The question for ReB2 (P6_3/mmc) is at which pressure its mean nearest-neighbour distance reaches 1.9446 Å, within 0.0007 Å. We are answering it with LDA calculations in SIESTA 5.4.2. Runs are only possible at 0, 2, 4 and 8 GPa.

The first run, at 0 GPa, gives 1.9460 Å.

Our current value is too high, and pressure usually brings the atoms closer together. That tells us which side to search, so the next setting was 2 GPa, giving 1.9426 Å. We have run out of settings to try. 0 GPa and 2 GPa sit next to each other and their results straddle 1.9446 Å, but neither is close enough. The better of the two is 0 GPa, giving 1.9460 Å. A linear estimate places the target near 0.8 GPa.